Thickness of a film with (0001) faces as a control on the ionisation energy of SnO2 (P3_221)

Which thickness of a film with (0001) faces gives SnO2 (P3_221) an ionisation energy of 7.83 eV, within 0.02 eV, is the question here, and calculations with r2SCAN in the unnamed code settle it. A prior relaxation with PBE supplies the crystal structures for these calculations. Runs are available at 6.4, 8.5, 10.6 and 12.8 Å and at no other settings.

At 6.4 Å, the first calculation yields 8.43 eV.

With the first run at the edge of the range and its value too high, every remaining candidate lies on one side. The search turns to 8.5 Å and obtains 7.90 eV.

The direction is right, but the step falls short. At 10.6 Å, further along, we obtain 7.84 eV.

This is within the tolerance of the target value, so the search ends.